A crystal with a chosen surface energy among films with (10-10) faces

The question was which of 12 films with (10-10) faces comes to a surface energy of 1.3 J/m², within 0.1 J/m². I calculated the surface energy one candidate at a time with PET-OMat-S in UPET 0.3.1.

From earlier calculations, the mean nearest-neighbour distance of each candidate is already known, as the table below shows.

```
candidate	crystal structure	film	mean nearest-neighbour distance (Å)
Co3Mo(10-10)	P6_3/mmc	13.3 Å	2.4620
ZnNiTe2(10-10)	P-3m1	11.0 Å	2.6591
TiTaAlC(10-10)	P-3m1	8.0 Å	2.2643
Mg2PtSi(10-10)	P6_3/mmc	11.1 Å	2.5840
TiMoC2(10-10)	R-3m	5.3 Å	1.9947
AlP(10-10)	wurtzite	10.0 Å	2.3346
CrGeTe2(10-10)	P-3m1	3.6 Å	2.8320
Al2Cu(10-10)	P-3m1	9.8 Å	2.5085
NbN(10-10)	NiAs type	7.5 Å	2.1711
FePd(10-10)	NiAs type	6.9 Å	2.5815
NbCo3(10-10)	P6_3/mmc	9.0 Å	2.4436
Ta2NbP3(10-10)	P-62m	4.9 Å	2.4970
```

The choice was guided by earlier results for films with (10-10) faces, where those with a larger mean nearest-neighbour distance mostly have a lower surface energy.

1. The search began with CrGeTe2(10-10), at 0.4 J/m².
2. Since the result was below the target, I moved to Mg2PtSi(10-10), with a smaller mean nearest-neighbour distance of 2.5840 Å, and got 1.3 J/m².

That makes this crystal the one being looked for, and the search stops here.